**Screening elastic constants C44 of crystals of three elements**

The aim is an elastic constant C44 of 45.67 GPa, within 4.00 GPa, among 10 crystals of three elements. Each candidate gets its own PBEsol calculation in the unnamed plane-wave code.

Earlier calculations already give the volume per atom of every candidate, listed below.

| candidate | structure | volume per atom (Å³) |
|---|---|---|
| ScGaO3 | R3 | 11.01 |
| Ta6CN2 | P-31m | 13.25 |
| SrReF6 | R-3m | 13.47 |
| K4PBr | R-3m | 39.54 |
| Cu2AgRh | P3m1 | 13.37 |
| LiTaO3 | R-3c | 10.60 |
| VFeSb | half-Heusler | 15.60 |
| In6SbAs5 | P3m1 | 29.25 |
| Zn3CdTe4 | P-43m | 29.40 |
| AlGaO3 | R3c | 9.10 |

Within crystals of three elements, earlier results mostly pair a larger volume per atom with a lower elastic constant C44. The selection follows this. A first calculation on In6SbAs5 returns 21.90 GPa. The result lies below the target, so the search moves to a smaller volume per atom. VFeSb, at 15.60 Å³, gives 47.73 GPa. This is the crystal we were looking for, so the search stops here.